Target: an isotopically pure lattice thermal conductivity at 300 K of 7.41 W/(m K) for CdS (wurtzite), with a tolerance of 0.40 W/(m K). We vary the pressure and calculate each case with PBEsol in Quantum ESPRESSO 7.5. Only 0, 1, 2 and 4 GPa are possible settings for a run here.

The first calculation is at 0 GPa, and it gives 14.82 W/(m K). The first run used an end of the available range and gave a value above the target. Only settings on one side remain, so 1 GPa is run next. It gives 13.07 W/(m K). A linear estimate through the last two runs points to about 4.2 GPa. We run the nearest setting, 4 GPa, and obtain 7.46 W/(m K). The result matches 7.41 W/(m K) within the tolerance, which ends the search after three runs.